So for In8Te2Se3S3 (P3m1), we're looking for the strain along [1-100] under uniaxial stress where the volume per atom comes out at 29.686 Å³, within 0.020 Å³. The runs are PBE+D3(BJ), done in VASP 6.6.1. Runs are possible at -1.6, -0.8, 0, +0.8 and +1.6 %. That's the full list.

We start at +1.6 %. That gives 29.895 Å³. The last value was too high. We know stretching a crystal usually gives it more volume. That tells us the side to search. 0 % is next, and it gives 29.678 Å³. This one is within the tolerance. So we are finished. It took two runs.